# Screening crystals that contain germanium for a target heat capacity at 300 K

Which of 17 crystals that contain germanium has a heat capacity at 300 K of 18.3 J/(K·mol of atoms), within 0.2 J/(K·mol of atoms)? We calculate the heat capacity at 300 K for one candidate at a time with PET-OMAD-S in UPET. The table lists the mean nearest-neighbour distance of each candidate from earlier calculations.

```json
[
  {"candidate": "ZnCu2GeS4", "structure": "I-42m", "mean nearest-neighbour distance (Å)": 2.266},
  {"candidate": "CaMgGe", "structure": "half-Heusler", "mean nearest-neighbour distance (Å)": 2.909},
  {"candidate": "Hf4Ni4Ge3Sn", "structure": "P-43m", "mean nearest-neighbour distance (Å)": 2.523},
  {"candidate": "Si3Ge", "structure": "P-3m1", "mean nearest-neighbour distance (Å)": 2.366},
  {"candidate": "Hf4SiGe3S4", "structure": "I-42m", "mean nearest-neighbour distance (Å)": 2.608},
  {"candidate": "NaAlGe", "structure": "half-Heusler", "mean nearest-neighbour distance (Å)": 2.732},
  {"candidate": "ZrHfGe2O8", "structure": "I-4", "mean nearest-neighbour distance (Å)": 1.838},
  {"candidate": "ZnCu2GeSe4", "structure": "I-42m", "mean nearest-neighbour distance (Å)": 2.386},
  {"candidate": "ZnGeP2", "structure": "I-42d", "mean nearest-neighbour distance (Å)": 2.336},
  {"candidate": "Ca3GeN", "structure": "Pm-3m", "mean nearest-neighbour distance (Å)": 2.573},
  {"candidate": "Hf4Si3GeS4", "structure": "I-42m", "mean nearest-neighbour distance (Å)": 2.584},
  {"candidate": "Mg4GePb", "structure": "P4/mmm", "mean nearest-neighbour distance (Å)": 2.823},
  {"candidate": "GeSnO4", "structure": "I4_1/a", "mean nearest-neighbour distance (Å)": 1.839},
  {"candidate": "CaMg7Ge4", "structure": "P-43m", "mean nearest-neighbour distance (Å)": 2.775},
  {"candidate": "GeSnPb2", "structure": "P-4m2", "mean nearest-neighbour distance (Å)": 2.797},
  {"candidate": "SiGe3", "structure": "P-4m2", "mean nearest-neighbour distance (Å)": 2.416},
  {"candidate": "Hf2Ge", "structure": "I4/mcm", "mean nearest-neighbour distance (Å)": 2.746}
]
```

The choice follows a trend seen in earlier results for crystals that contain germanium. When the mean nearest-neighbour distance is larger, the heat capacity at 300 K is mostly higher too.

First we calculate ZnCu2GeSe4. The heat capacity at 300 K is 23.8 J/(K·mol of atoms). Too high. We pick a candidate with a smaller mean nearest-neighbour distance, GeSnO4 (1.839 Å). The result is 18.6 J/(K·mol of atoms). Above the target, so we move to a smaller mean nearest-neighbour distance. ZrHfGe2O8 has 1.838 Å and gives 18.3 J/(K·mol of atoms). This crystal is the match. The search took three runs.